Using PBEsol in Quantum ESPRESSO, we calculate the Fermi velocity of 11 crystals of space group P3m1 one by one until one reaches 8.0 ×10⁵ m/s within 0.1 ×10⁵ m/s. The mean atomic mass of each candidate is already known:

```
candidate  mean atomic mass (u)
CrMoN2                     44.0
FeCoCu                     59.4
TaWCO                      98.2
AlCuIrRu                   96.0
AlCuRh                     64.5
CrWCN                      65.5
MnCoNi2                    57.8
Ni2BrN                     52.8
TaNbSi                    100.6
In2AgAu                   133.6
Fe2CoNi                    57.3
```

For crystals of space group P3m1, earlier results link a higher mean atomic mass mostly to a higher Fermi velocity. The next candidate is chosen accordingly. Run 1, Ni2BrN: 2.3 ×10⁵ m/s. This is too low, so next is a crystal with a higher mean atomic mass: In2AgAu, with 133.6 u. It gives 8.0 ×10⁵ m/s. The target of 8.0 ×10⁵ m/s is met, and the search ends with this crystal.